Here the aim is to adjust the pressure until the maximum zone-centre phonon frequency without LO shift of Li2Se (antifluorite) comes within 4.0 cm⁻¹ of 375.0 cm⁻¹. Each run is a calculation with PBEsol in GPAW. Only the settings 0, 2, 4, 6 and 8 GPa are available for the calculations.

The first run, at 0 GPa, gives 353.1 cm⁻¹. With the first run at an end of the range and its result too low, the remaining candidates lie on one side. 4 GPa is run next and gives 397.2 cm⁻¹. Assuming a straight line through the two most recent points, we expect the target at about 2.0 GPa. The run at 2 GPa, the nearest available setting, gives 376.5 cm⁻¹. This lies within the tolerance, and we stop the search at this point.

All of the calculations described above are gathered below, listed in the order in which they were made.

```
pressure (GPa)  max. phonon at Γ, no LO shift (cm⁻¹)
0                                              353.1
4                                              397.2
2                                              376.5
```